Finding the strain along [100] under uniaxial stress that gives SnPbTeSe (P4/mmm) a chosen volume per atom

The task is to find the strain along [100] under uniaxial stress that brings the volume per atom of SnPbTeSe (P4/mmm) to 31.76 Å³, within 0.03 Å³. Each run is a PBE calculation in GPAW. Only the settings -1.5, 0, +1.5 and +3 % are open to us.

The search starts at −1.5 %, which gives 31.38 Å³.

So far the value is too low. We know that stretching a crystal usually gives it more volume. The search therefore moves to +1.5 %. The result is 31.75 Å³.

This meets the target within the tolerance. The search took two runs.